Target: longitudinal speed of sound of 3.90 km/s, tolerance 0.20 km/s. Candidates: 14 crystals that contain indium. Method: PBEsol. Program: the unnamed code. Calculations are made one candidate at a time. The mean atomic mass of each candidate is already known and is listed below.

```
candidate	structure	mean atomic mass (u)
InAuTe2	I-42d	141.75
Al5InAs6	C222	58.27
Al3InSb3As	R3m	79.50
Ga4In3P7	R3m	60.01
GaIn3Te4	Cmmm	115.57
AlGaIn4P6	P3m1	61.82
AlGa3InN5	R3m	42.10
Ga3In2N5	I-4m2	50.88
AlGa2In3Sb4P2	C2	88.32
In4As3P	Amm2	89.38
AlInSe2	C2/c	74.94
Al5InP6	C222	36.30
Ti4AlInC2	P-6m2	44.66
Y3Sc2InAs6	P3m1	76.75
```

For crystals that contain indium, earlier results indicate that mean atomic mass and longitudinal speed of sound mostly move in opposite directions: a higher mean atomic mass goes with a lower longitudinal speed of sound. This relation is used to select candidates.

Run 1, Ti4AlInC2: 7.48 km/s. Above target. Selecting a higher mean atomic mass: In4As3P, mean atomic mass 89.38 u, result 4.18 km/s. The value is too high. GaIn3Te4, with its higher mean atomic mass of 115.57 u, is calculated next and yields 3.29 km/s. Outcome: no match. Expected range of mean atomic mass, derived from the results so far and the search rule: 89.38 u to 115.57 u. Untried candidates within this range: none. Closest computed value: 4.18 km/s, for In4As3P. Runs performed: three runs.